The goal is an electron affinity of 2.433 eV, to within 0.090 eV, among 11 sheets that contain iodine. Candidates are calculated one after another with r2SCAN+D3(BJ) in GPAW 26.7.0. Previous calculations provide the band gap for each candidate, shown in the table.

| candidate | form | band gap (eV) |
|---|---|---|
| SnPbI6 | 2 layers | 1.059 |
| BiSbI6 | 2 layers | 2.424 |
| GeI2 | single layer | 2.443 |
| MgI2 | 4 layers | 4.268 |
| CuI | 2 layers | 2.348 |
| Cd2I3Cl | 3 layers | 2.480 |
| SbAsI6 | single layer | 2.291 |
| YSbI6 | single layer | 3.003 |
| Mg3ICl5 | 2 layers | 5.690 |
| ZnI2 | single layer | 3.340 |
| BiIO | 3 layers | 1.901 |

Earlier results for sheets that contain iodine show that those with a larger band gap mostly have a smaller electron affinity. This guides the choice of candidates.

The first candidate is YSbI6, with an electron affinity of 3.487 eV.

Above the target. Next is MgI2, whose band gap is larger at 4.268 eV, with a result of 2.441 eV.

It meets the target 2.433 eV, and the search ends with this crystal.